The search covers 15 crystals of three elements, and ends when a candidate with a band gap of 3.2 eV, within 0.2 eV, is found. Each G0W0@PBE calculation is done in VASP. All structures used here had previously been relaxed with PBE. For each candidate, the mean atomic mass is known in advance:

| candidate | structure | mean atomic mass (u) |
|---|---|---|
| SiSnC2 | P3m1 | 42.7 |
| Al5Sb2As3 | C2 | 60.3 |
| Mg2PBr | R3m | 39.9 |
| LiPN2 | I-42d | 16.5 |
| Si5GeC6 | P31m | 23.8 |
| Hf2As2S | P-3m1 | 107.8 |
| ZrTiO4 | P4/mmm | 33.8 |
| YAlN2 | R-3m | 36.0 |
| Ga4As3P | P3m1 | 66.8 |
| LiHF2 | R-3m | 11.5 |
| TiGeO4 | F-43m | 30.7 |
| ZnSiO3 | R32 | 28.3 |
| CaTiO3 | Imma | 27.2 |
| NaAlS2 | P3m1 | 28.5 |
| Ti2GeO6 | C222 | 29.4 |

For crystals of three elements, previous results suggest that the band gap is mostly smaller when the mean atomic mass is higher, and the candidates are chosen with this in mind.

1. The first candidate is YAlN2, with a band gap of 1.5 eV.
2. Too low, so Si5GeC6 is chosen next for its lower mean atomic mass of 23.8 u. Its result is 3.2 eV.

The search is complete after two runs, as this is the crystal sought.